## The minimum direct gap as a search criterion across crystals that contain germanium

We look among 10 crystals that contain germanium for one with a minimum direct gap of 2.38 eV, within 0.09 eV. The minimum direct gap is calculated for one candidate at a time, with TPSS in VASP. The structures come from an earlier relaxation with PBEsol.

Below, each candidate appears with its known mean atomic mass.

```
candidate  structure  mean atomic mass (u)
Si3Ge3N8          R3                 29.59
Si7Ge5          P3m1                 46.65
GeSnN2           R3m                 54.84
Sc2ZnGeN4      P-6m2                 35.49
ZrGeO4          Pmma                 37.98
Si3Ge           P3m1                 39.22
Si3Ge5          Pmm2                 55.93
Si5Ge3          P3m1                 44.79
Si4Ge5Sn       I-4m2                 59.42
Ge3N4           P31c                 39.13
```

In earlier results for crystals that contain germanium, a smaller minimum direct gap mostly comes with a higher mean atomic mass. Candidates are chosen with this in mind.

We start with ZrGeO4. It gives 2.85 eV. Too high, so a crystal with a higher mean atomic mass is tried: Si5Ge3, at 44.79 u, which gives 0.66 eV. A straight line gives about 39.44 u for the mean atomic mass. Among the remaining crystals, Si3Ge (39.22 u) is nearest. The result is 0.80 eV. Below the target, the search moves to a lower mean atomic mass and takes Ge3N4 (39.13 u). This gives 2.41 eV. The result is close enough to 2.38 eV, so this is the crystal looked for.